This section searches 10 crystals of space group C2/c for a band gap of 3.719 eV, with a tolerance of 0.100 eV. The band gap is calculated for each candidate in turn, with PBEsol in the unnamed plane-wave code.

The table below lists the mean nearest-neighbour distance of every candidate, taken from earlier calculations.

| candidate | mean nearest-neighbour distance (Å) |
|---|---|
| Fe4Co | 2.37 |
| NaMgAlO3 | 1.88 |
| Sr2InPd2 | 2.91 |
| SbS2 | 2.52 |
| Sr2MgPd2 | 2.90 |
| CoNiRuGe6 | 2.44 |
| LiCo2O3 | 1.95 |
| NaMgAlS3 | 2.33 |
| NaMgAlSe3 | 2.47 |
| MgH2SeO5 | 1.48 |

For crystals of space group C2/c, earlier results suggest that the band gap is mostly smaller where the mean nearest-neighbour distance is larger. The choice of candidates follows this trend.

First, NaMgAlS3 is calculated. Its band gap is 2.008 eV.

Too low, so NaMgAlO3 is tried next, with a smaller mean nearest-neighbour distance of 1.88 Å. Its result is 2.542 eV.

Since the value is too low, the search turns to a smaller mean nearest-neighbour distance, choosing MgH2SeO5 (1.48 Å). It gives 3.681 eV.

Since the value is within the tolerance, this crystal is the answer, and no further crystals need to be checked.